### The Young's modulus of crystals of space group P-6m2: a search for a wanted value

We now ask which of 11 crystals of space group P-6m2 has a Young's modulus of 38.5 GPa, within 3.0 GPa. The Young's modulus is calculated with LDA in GPAW, one candidate at a time. From earlier calculations, the mean nearest-neighbour distance of each candidate is already known. The values are listed below.

| candidate | mean nearest-neighbour distance (Å) |
|---|---|
| TaMoC2 | 2.184 |
| BaPdAs | 2.782 |
| B2PN | 1.670 |
| Y4AsPS3 | 2.682 |
| CaScGeH | 2.335 |
| Y4As2S3 | 2.691 |
| NaNbSeS | 2.585 |
| BaLiAs | 2.844 |
| BaNaAs | 3.012 |
| BaAgAs | 2.867 |
| SrLiAs | 2.748 |

Earlier results for crystals of space group P-6m2 show that those with a larger mean nearest-neighbour distance mostly have a lower Young's modulus. We use this to guide the choice of candidates.

For NaNbSeS, the first crystal we calculate, the Young's modulus is 128.0 GPa. We are above the target, and a crystal with a larger mean nearest-neighbour distance comes next: BaAgAs, at 2.867 Å. Its result is 83.5 GPa. The result is above the target. We therefore choose a candidate with a larger mean nearest-neighbour distance, namely BaNaAs at 3.012 Å, and obtain 37.2 GPa. Since this falls within the tolerance, this crystal is the answer, found after three runs.